## Which of the crystals that contain selenium has the wanted minimum direct gap?

This search goes through 12 crystals that contain selenium, calculating one minimum direct gap at a time with LDA in SIESTA 5.4.2, until one comes within 0.1 eV of 1.2 eV. Before the search begins, the mean atomic mass is known for every candidate. The table lists these values.

<table>
<tr><th>candidate</th><th>structure</th><th>mean atomic mass (u)</th></tr>
<tr><td>GaIn3TeSe3</td><td>Cm</td><td>97.3</td></tr>
<tr><td>Mg3Se2S</td><td>Imm2</td><td>43.8</td></tr>
<tr><td>WMo3Se2S6</td><td>Cm</td><td>68.5</td></tr>
<tr><td>Ca2SeS</td><td>P-6m2</td><td>47.8</td></tr>
<tr><td>Mg2Cd4Te3Se3</td><td>P3m1</td><td>93.2</td></tr>
<tr><td>Mg5Se4S</td><td>Immm</td><td>46.9</td></tr>
<tr><td>TiZnCu2Se2S2</td><td>Fmm2</td><td>57.8</td></tr>
<tr><td>Zn2Cd4SeS5</td><td>P3m1</td><td>68.3</td></tr>
<tr><td>Al2Ga5InSe8</td><td>P3m1</td><td>71.8</td></tr>
<tr><td>W4SeS7</td><td>Pm</td><td>86.6</td></tr>
<tr><td>ZnCd3Se4</td><td>I-42m</td><td>89.8</td></tr>
<tr><td>Zn6TeSe5</td><td>R3</td><td>76.2</td></tr>
</table>

The choice of candidate is guided by earlier results for crystals that contain selenium, in which a higher mean atomic mass mostly came with a smaller minimum direct gap.

1. The first candidate is ZnCd3Se4, with a minimum direct gap of 0.6 eV.
2. Since the result is below the target, we look for a lower mean atomic mass. Zn6TeSe5, at 76.2 u, gives 1.2 eV.

That is close enough to 1.2 eV, and the search among the crystals is complete.